**Dependence of the lattice parameter b of SiSn (Pmma) on share of Si replaced by Ga**

At what share of Si replaced by Ga does the lattice parameter b of SiSn (Pmma) equal 4.3405 Å to within 0.0040 Å? This is determined by PBE calculations in GPAW. The set of permitted settings is restricted to 0, 6.25, 12.5 and 25 %.

At 25 % the calculation yields 4.3730 Å. With 6.25 %, the next run gives 4.3047 Å. This setting was chosen because the first run, made at the outermost available setting, gave a value above the target, which leaves settings on one side only.

Assuming a straight line through the last two results, the target lies near 16.1 %. The run is made at the closest available setting, 12.5 %, and gives 4.3432 Å. This meets the target: at 12.5 % the value is 4.3432 Å.